# Picking a crystal from crystals of space group I4/mmm to match a set density of states near the Fermi level

Problem: which of 15 crystals of space group I4/mmm has a density of states near the Fermi level of 1.264 states/eV per atom, within 0.040 states/eV per atom? I calculate the density of states near the Fermi level with BEEF-vdW in VASP 6.6.1, one candidate at a time.

Known in advance is the mean atomic mass of each candidate, as follows.

<table>
<tr><th>candidate</th><th>mean atomic mass (u)</th></tr>
<tr><td>V3Pd2</td><td>73</td></tr>
<tr><td>RuMo2</td><td>98</td></tr>
<tr><td>P2SeO2</td><td>35</td></tr>
<tr><td>Ca2NbO4</td><td>34</td></tr>
<tr><td>CuPt2</td><td>151</td></tr>
<tr><td>Ru8W</td><td>110</td></tr>
<tr><td>Ta3Pd2</td><td>151</td></tr>
<tr><td>Fe2PdPt5</td><td>149</td></tr>
<tr><td>HfNb3N4</td><td>64</td></tr>
<tr><td>Ti3Al4</td><td>36</td></tr>
<tr><td>HfTi3N4</td><td>47</td></tr>
<tr><td>Hf2TaC3</td><td>96</td></tr>
<tr><td>HfV3N4</td><td>48</td></tr>
<tr><td>Ba2NbO4</td><td>62</td></tr>
<tr><td>Ti3Pd2</td><td>71</td></tr>
</table>

Earlier results for crystals of space group I4/mmm show that those with a higher mean atomic mass mostly have a higher density of states near the Fermi level. I use this to choose the next candidate.

1. My first choice is Fe2PdPt5, which gives 1.059 states/eV per atom.
2. Too low. I move to a higher mean atomic mass and choose CuPt2 (151 u), which gives 1.256 states/eV per atom.

That matches the target of 1.264 states/eV per atom within the tolerance, so I stop here.